To find the pressure at which Lu2Ge2O5 (P-3m1) has a minimum direct gap of 0.81 eV (within 0.01 eV), I ran a series of PBEsol calculations with FLEUR. Before these calculations, all structures had been relaxed with PBE. The calculations can only be done at 0, 2, 4 and 8 GPa, not at values in between.

Starting at 0 GPa, the calculation yields 0.93 eV. The first run used the setting at the very end of the range, and its result was too high, so the search continued with the settings on the only side left, beginning with 4 GPa. It gave 0.74 eV. A straight line through the last two runs reaches the target at about 2.5 GPa. The nearest available setting is 2 GPa, which gives 0.81 eV. The result is within the tolerance, which ends the search after three runs.